For TiB2 (P6/mmm), we search for the share of Ti replaced by Sc that gives an entropy at 298 K of 9.28 J/(K·mol of atoms) within 0.10 J/(K·mol of atoms). The runs use PET-OMAD-S in UPET 0.3.1. Calculations are available only at 0, 33.3, 66.7 and 100 %.

A first run at 100 % yields 11.44 J/(K·mol of atoms). The search began at an end of the available settings. That result exceeds the target. The next candidate is 33.3 %, on the only side left. It yields 9.88 J/(K·mol of atoms). Drawing a straight line through the last two results points to about 8 %. At the nearest setting, 0 %, the result is 9.22 J/(K·mol of atoms). This value is close enough to 9.28 J/(K·mol of atoms). The search is complete after three runs.